Target volume per atom among crystals of space group P6_3/mmc

Which of 14 crystals of space group P6_3/mmc has a volume per atom of 10.96 Å³, within 0.70 Å³? Candidates are calculated one at a time with MACE-MPA-0 in MACE 0.3.16.

The table gives the known mean atomic mass for every candidate.

```json
[
  {"candidate": "EuC6", "mean atomic mass (u)": 32},
  {"candidate": "BaTiO3", "mean atomic mass (u)": 47},
  {"candidate": "TiZn2", "mean atomic mass (u)": 60},
  {"candidate": "Zr3Hf", "mean atomic mass (u)": 113},
  {"candidate": "ScHf3", "mean atomic mass (u)": 145},
  {"candidate": "Mn3Si", "mean atomic mass (u)": 48},
  {"candidate": "AlSn", "mean atomic mass (u)": 73},
  {"candidate": "CsCaBr3", "mean atomic mass (u)": 83},
  {"candidate": "Ru3Ge", "mean atomic mass (u)": 94},
  {"candidate": "Li3Ag", "mean atomic mass (u)": 32},
  {"candidate": "InSn2N", "mean atomic mass (u)": 92},
  {"candidate": "NbFe2", "mean atomic mass (u)": 68},
  {"candidate": "TaP", "mean atomic mass (u)": 106},
  {"candidate": "ZrAs", "mean atomic mass (u)": 83}
]
```

Earlier results for crystals of space group P6_3/mmc show that those with a higher mean atomic mass mostly have a larger volume per atom. This guides the choice among the candidates.

The search starts with TaP, which gives 15.14 Å³. Too high a result calls for a lower mean atomic mass. The candidate InSn2N, at 92 u, gives 21.78 Å³. The result for InSn2N moved away from the target, against the rule of thumb. The mean atomic mass is therefore not all that counts. Since the value is too high, Mn3Si is taken next for its lower mean atomic mass of 48 u. The result is 11.04 Å³. The crystal therefore meets the target. No further candidates were examined.